**Finding the biaxial strain in the (0001) plane that gives Ge3N4 (P31c) a wanted density**

At which biaxial strain in the (0001) plane does the density of Ge3N4 (P31c) reach 5.26 g/cm³, within 0.02 g/cm³? This is answered with PET-MAD-S 1.6 calculations in UPET. Only the following settings can be run: 0, +1.5, +3 and +4.5 %.

At +3 % the result is 5.04 g/cm³. Current value: too low. Because stretching a crystal usually lowers its density, the search moves toward +1.5 %. Result: 5.15 g/cm³. A linear estimate through the two latest runs points to about 0.0 %. Taking the nearest setting, 0 %, we obtain 5.26 g/cm³. That is within tolerance: 0 % gives 5.26 g/cm³, after three runs in all.